The aim here is to find the biaxial strain in its plane that gives Bi3SbTe6 (single layer) an ionisation energy of 5.40 eV within 0.02 eV. All calculations were done with PBEsol in VASP. Only -3, -1.5, 0, +1.5 and +3 % can be used as settings.

I started at 0 %, which gives 5.23 eV. The value is too low. Since one run alone does not indicate the direction, I tried +3 % next and obtained 5.40 eV. This falls within the tolerance, which ends the search after two runs.